Finding the biaxial strain in the (001) plane that gives Si2Ge3SnN8 (Pm) the wanted minimum direct gap

The question addressed here is at which biaxial strain in the (001) plane the minimum direct gap of Si2Ge3SnN8 (Pm) reaches 3.62 eV, within 0.02 eV, and calculations with GPAW 26.7.0 at the HSE06@PBE level are used to answer it. The structures had been optimised beforehand with r2SCAN, a different method from that of the present calculations. Because runs can be performed only at 0, +1.2, +2.4 and +3.6 %, the discussion that follows is confined to these settings.

A calculation at 0 % provides the starting value of 3.75 eV. A value that is too high at the very end of the range leaves only the settings on one side to be tried, and the search accordingly moved to +1.2 %, where the result was 3.72 eV. The previous step fell short, though in the correct direction, and a run at +3.6 % beyond it gives 3.44 eV. Drawing a straight line through the last two points suggests roughly +2.1 %, so the run is made at the nearest setting, +2.4 %, which yields 3.61 eV. The result is therefore close enough to the target, and the search concluded after four runs.